**Search over strain along [0001] under uniaxial stress for a chosen volume per atom of TaSi7C8 (R3m)**

For TaSi7C8 (R3m) we search for the strain along [0001] under uniaxial stress that gives a volume per atom of 11.121 Å³ within 0.010 Å³. Each run is a PBE calculation in VASP. The setup allows runs at 0, +0.8, +1.6 and +2.4 % and at nothing in between.

At 0 % the result is 10.985 Å³. The current result is too low. It helps to recall that stretching a crystal usually gives it more volume. Following that, we moved to +0.8 %, with a result of 11.051 Å³. A straight line through the last two runs reaches the target at about +1.65 %. The nearest setting we can use is +1.6 %, and it gives 11.119 Å³. This is close enough. The answer is +1.6 %, with 11.119 Å³.

To keep the record complete, every run described above appears in the table below, earliest first.

| strain (%) | volume per atom (Å³) |
|---|---|
| 0 | 10.985 |
| 0.8 | 11.051 |
| 1.6 | 11.119 |